Sought is the strain along [001] under uniaxial stress at which NaLaHf2O6 (I-42m) has a volume per atom of 13.096 Å³, within 0.010 Å³. Calculations with PBEsol in VASP are used. The settings available for runs are limited to -1, 0, +1 and +2 %.

A first run is made at 0 %, giving 13.065 Å³. It is known that stretching a crystal usually gives it more volume. With the current value too low, +2 % was therefore chosen next, and 13.187 Å³ was obtained. As the target is bracketed by 0 % and +2 %, the intermediate setting +1 % is taken. It gives 13.126 Å³. The target of 13.096 Å³ is bracketed by the adjacent settings 0 % and +1 %, neither of which is close enough. The best available result is therefore 13.126 Å³, from +1 %. A straight line between the two results reaches 13.096 Å³ at approximately +0.5 %.

All runs described above are listed below in the order in which they were made.

\begin{tabular}{lr}
\hline
strain (\%) & volume per atom (Å³) \\
\hline
0 & 13.065 \\
2 & 13.187 \\
1 & 13.126 \\
\hline
\end{tabular}